We look for the share of S replaced by Se that brings the ionisation energy of HfS2 (single layer) to 6.772 eV, within 0.030 eV, calculating each setting with PBEsol in GPAW 26.7.0. We can only run the calculations at 0, 16.7, 83.3 and 100 %.

The search opens with a run at 100 %, which gives 6.351 eV.
The value from the first run, made at the extreme setting, is too low. With only one direction left, we take 83.3 % next. The result is 6.401 eV.
Right direction, but still short. Going on to 0 % gives 6.901 eV.
Following a straight line through the two latest results, the target should lie near 21 %. The run at 16.7 %, the nearest setting, gives 6.772 eV.
The result matches the target within the tolerance, so we stop here.